# ZnO (zinc blende): share of O replaced by Cl required for a given lattice parameter a

Task: find the share of O replaced by Cl at which the lattice parameter a of ZnO (zinc blende) reaches 4.628 Å, within 0.010 Å. Calculations use PBE+D3(BJ) in SIESTA. Only 0, 6.25, 12.5 and 25 % are available as settings for the runs.

Starting at 12.5 %, the result is 4.698 Å.

Above target. A run at 0 % is added to determine the direction and returns 4.576 Å.

A straight line through the last two runs reaches the target at about 5.3 %. The nearest available setting, 6.25 %, gives 4.635 Å.

This agrees with the target within tolerance, which ends the search.